# Selection of crystals that contain nickel by bulk modulus

The question addressed here is which of 12 crystals that contain nickel has a bulk modulus of 132 GPa, within 4 GPa. The bulk modulus is calculated for one candidate at a time with PET-OMat-S in UPET.

Earlier calculations provide the volume per atom of each candidate, as listed in the following table.

```
candidate       structure  volume per atom (Å³)
Co4NiCu5               Cm                  11.3
NiCuRh4S8           F-43m                  16.8
FeNiSi2              P2_1                  11.0
AlNiPt               P3m1                  13.7
Fe3Co3Ni5Pt            Pm                  11.5
Mn3FeNiPd3           Imm2                  14.1
TiNiSi4              F222                  13.3
Al2NiAg              C2/m                  14.6
Fe2NiC                 Cc                   9.9
MnNi5Pt6           P4/mmm                  13.3
Co2NiRuSi8         P4/mmm                  13.6
CoNiSi       half-Heusler                  12.8
```

Earlier results for crystals that contain nickel show that those with a larger volume per atom mostly have a lower bulk modulus, and this tendency guides the choice of candidates.

Starting with Co2NiRuSi8, the calculated bulk modulus amounts to 162 GPa.

The value lies above the target. The next candidate is therefore Al2NiAg, with a larger volume per atom of 14.6 Å³, and its calculation yields 107 GPa.

A linear estimate from the last two results puts the target near a volume per atom of 14.1 Å³. Of the candidates still available, Mn3FeNiPd3, at 14.1 Å³, is closest, and its calculation yields 130 GPa.

This crystal is therefore the one sought, and the search concludes.